Selecting one of the crystals of space group P-4m2 by its band gap

Goal: a band gap of 2.490 eV, within 0.100 eV. Candidates: 10 crystals of space group P-4m2. Method: AM05 in Elk, one candidate per run. Geometry: relaxed with PBEsol before the calculations shown here.

Known in advance: the mean atomic mass of each candidate. Here it is:

```
candidate,mean atomic mass (u)
CuAgCl2,60.58
TaInO4,59.96
Ga3InP4,55.99
LaTaO4,63.98
Al2SbAs,62.66
Ca3Zr3Sn2C2,65.53
GaInSb2,107.02
ZrHfO4,55.62
Li2Zn2AsP,41.76
KLiSnN2,38.55
```

We use a trend from earlier results. In crystals of space group P-4m2, the band gap is mostly smaller when the mean atomic mass is higher. We start with ZrHfO4. The result is 4.251 eV. This is too high. So the next crystal should have a higher mean atomic mass. We take Ca3Zr3Sn2C2, with mean atomic mass 65.53 u. It gives 0.000 eV. A straight line through the last two results puts the target at a mean atomic mass of about 59.73 u. Of the remaining candidates, TaInO4 comes nearest (59.96 u). It gives 2.728 eV. A straight line through the last two results reaches the target at a mean atomic mass near 60.45 u. The closest candidate still left is CuAgCl2 (60.58 u), which gives 0.429 eV. The search ends here without a match. The results so far and the search rule place the wanted mean atomic mass between 59.96 u and 60.58 u. No untried candidate falls in that range. The closest result is that of TaInO4, at 2.728 eV.